Here the aim is to find, among 11 crystals of space group P2/m, one with a bulk modulus of 228 GPa, within 8 GPa. The calculations use PET-OMat-S in UPET 0.3.1 and cover one candidate at a time.

The following table collects known values. It lists the mean nearest-neighbour distance of each candidate, as found in earlier calculations.

```
candidate     mean nearest-neighbour distance (Å)
InCuAu2Sn4                                  2.741
MnFe2Pd3                                    2.630
HfTi2TaN4                                   2.172
Hf3Ti5N8                                    2.156
CrCoSb4                                     2.591
YScGa2N4                                    2.213
NiIrRu2Si8                                  2.408
MnCoSb4                                     2.577
Na4MnNiCl8                                  2.571
Gd2Fe3Ru3Si4                                2.490
Ta3IrO8                                     2.006
```

Earlier results for crystals of space group P2/m show that those with a larger mean nearest-neighbour distance mostly have a lower bulk modulus. This guides the choice.

The first calculation is for Na4MnNiCl8. Its bulk modulus is 27 GPa.

This is too low. So the next candidate should have a smaller mean nearest-neighbour distance. It is Ta3IrO8, with a mean nearest-neighbour distance of 2.006 Å. It gives 233 GPa.

This crystal fits. Two runs were made in all.